## Searching among crystals that contain mercury for a target band gap on the k-point mesh

Out of 12 crystals that contain mercury, we wanted the one whose band gap on the k-point mesh is 1.93 eV, give or take 0.07 eV. Each candidate was calculated in turn with PBE+U, using VASP. Gaps under 0.1 eV are given as zero. What we did know from the start is the mean atomic mass of each crystal:

```
candidate   structure  mean atomic mass (u)
MnHgF3           Cmcm                 62.50
MgV3HgO8       P6_3mc                 38.90
MnHg2As2O9       I4cm                 53.57
NiHg3O4        P6_3mc                 90.56
Mn2HgF6      P4_2/mnm                 47.16
Cr2HgP2O8        Fddd                 38.04
K2MnHgF6       I4/mmm                 44.77
Li2CrHgF7        Ima2                 36.31
Eu2Al3Hg6        R-3c                144.40
Fe2HgO4      I4_1/amd                 53.75
CrHg2OF5         P3_1                 62.68
CsGdHgSe3        Cmcm                121.28
```

A helpful pattern from earlier work on crystals that contain mercury is that those with a higher mean atomic mass mostly have a smaller band gap on the k-point mesh. We can use that to decide which candidate to try.

The first candidate is K2MnHgF6, and its band gap on the k-point mesh comes out at 0.87 eV. The result is below the target. I therefore moved to a crystal with a lower mean atomic mass, namely Li2CrHgF7 (36.31 u), which gives 1.94 eV. That is close enough to 1.93 eV, so the search stops with this crystal.